Among 14 crystals with the rock-salt structure, one with a mean nearest-neighbour distance of 2.118 Å (within 0.030 Å) is sought. Candidates are calculated one after the other with r2SCAN+SOC in the unnamed plane-wave code. The mean atomic mass is already known for every candidate and is listed below.

| candidate | mean atomic mass (u) |
|---|---|
| ScTe | 86.3 |
| SnSe | 98.8 |
| ScS | 38.5 |
| ScN | 29.5 |
| PbS | 119.6 |
| NbC | 52.5 |
| InAs | 94.9 |
| ScP | 38.0 |
| HfN | 96.2 |
| ScAs | 59.9 |
| InN | 64.4 |
| GaP | 50.3 |
| ScSb | 83.4 |
| GaN | 41.9 |

Earlier results for crystals with the rock-salt structure indicate that those with a higher mean atomic mass mostly have a larger mean nearest-neighbour distance, and the choice was guided by this.

For PbS, taken as the first candidate, 2.981 Å is obtained. This is too high, so a crystal with a lower mean atomic mass is taken next: GaN, with a mean atomic mass of 41.9 u. It gives 2.108 Å. With the target of 2.118 Å matched within tolerance, the search ends at this crystal after two runs.